The aim is to identify, among 10 crystals of space group P6_3mc that contain sulfur, one with a maximum zone-centre phonon frequency without LO shift of 377 cm⁻¹ within 5 cm⁻¹, and to this end the candidates are calculated one at a time with Stillinger-Weber in LAMMPS 22 Jul 2025. The mean nearest-neighbour distance of each candidate, known from earlier calculations, is listed in the following table.

\begin{tabular}{lr}
\hline
candidate & mean nearest-neighbour distance (Å) \\
\hline
ZnS & 2.3402 \\
Zn2TeS & 2.4403 \\
ZnHgS2 & 2.3876 \\
Zn2SeS & 2.3827 \\
Cd2SeS & 2.5503 \\
Hg2SeS & 2.5614 \\
HgS & 2.5364 \\
Hg2TeS & 2.6030 \\
Zn2HgS3 & 2.3658 \\
Cd4HgS5 & 2.5274 \\
\hline
\end{tabular}

Earlier results for crystals of space group P6_3mc that contain sulfur show that those with a larger mean nearest-neighbour distance mostly have a lower maximum zone-centre phonon frequency without LO shift, and this trend guides the choice of candidates.

The search begins with Zn2SeS, whose maximum zone-centre phonon frequency without LO shift comes out as 446 cm⁻¹.

The result lies above the target, so the next candidate should have a larger mean nearest-neighbour distance. This is Cd4HgS5, whose mean nearest-neighbour distance is 2.5274 Å, and it yields 380 cm⁻¹.

This is accordingly the crystal that the search set out to find.